Calculations with SevenNet-0+D3(BJ) in SevenNet are used to determine the biaxial strain in the (001) plane at which the in-plane stress of InCuGeSe4 (I-4) equals 0.607 GPa, within a tolerance of 0.060 GPa. Only the settings -2, -1, +1 and +2 % can be used in the calculations.

The first run, at -1 %, gives -0.301 GPa. The value obtained so far is too low. Since more stretching needs more tensile stress, the next run uses +2 %, which gives 0.577 GPa. This agrees with the target of 0.607 GPa within the tolerance, which concludes the search after two runs.